Uniaxial stress of GaInAsN (Pm) as a function of strain along [010] under uniaxial stress

We want the strain along [010] under uniaxial stress at which GaInAsN (Pm) has a uniaxial stress of -0.363 GPa, with a tolerance of 0.080 GPa. Each run is a PET-OMat-S calculation in UPET 0.3.1. Runs can be done at -1, -0.5, +0.5 and +1 %, and at no other setting.

The first run, at +0.5 %, gives 0.445 GPa.

At this point the result is too high. It is known that more stretching needs more tensile stress. Applying this, the next setting is -1 %, and the run gives -0.816 GPa.

A linear estimate from the last two runs puts the target near -0.46 %. We use the closest available setting, -0.5 %. It gives -0.394 GPa.

The value is close enough to the target of -0.363 GPa, so no further run is needed.